This search covers 10 crystals of space group P4/mmm. The goal is a formation energy of -2.3530 eV/atom, within 0.0800 eV/atom. Each candidate is calculated in turn with PBEsol in GPAW.

The table below lists the mean nearest-neighbour distance of each candidate. These values come from earlier calculations.

```
candidate   mean nearest-neighbour distance (Å)
GaCuS2                                    2.463
ZrNbN2                                    2.227
NiCu3                                     2.486
InPbSe2                                   2.982
BaTaNO2                                   2.215
TaWGe2                                    2.575
Cs4LiFeBr8                                2.777
Sr5AlIn4                                  3.433
Zr3HfN4                                   2.256
HfPbSO2                                   2.322
```

Candidates are chosen with one trend in mind. In earlier results for crystals of space group P4/mmm, those with a larger mean nearest-neighbour distance mostly show a higher formation energy. Candidate one is TaWGe2. Its calculated formation energy is 0.4577 eV/atom. The last result is too high. A smaller mean nearest-neighbour distance should help, so BaTaNO2 (2.215 Å) is calculated. It gives -2.3884 eV/atom. The result is within the tolerance of the target. This crystal is the answer, found after two runs.